**Search over biaxial strain in the (010) plane for a chosen in-plane stress of TaNb5P6 (Imm2)**

The question was at which biaxial strain in the (010) plane the in-plane stress of TaNb5P6 (Imm2) would be −8.3 GPa, with a tolerance of 0.8 GPa. It was answered by runs with PBE in GPAW 26.7.0. At no setting other than -2.4, -1.2, +1.2 and +2.4 % was a run possible.

A first calculation at +2.4 % yielded 7.1 GPa. The result up to this point was too high. Because more stretching needs more tensile stress, the setting was changed to −1.2 %. This gave −3.8 GPa.

From the last two runs, a linear estimate placed the target at roughly −2.7 %. The nearest setting available was −2.4 %, which gave −7.9 GPa. The target of −8.3 GPa was thereby met within the tolerance, and the search ended after three runs.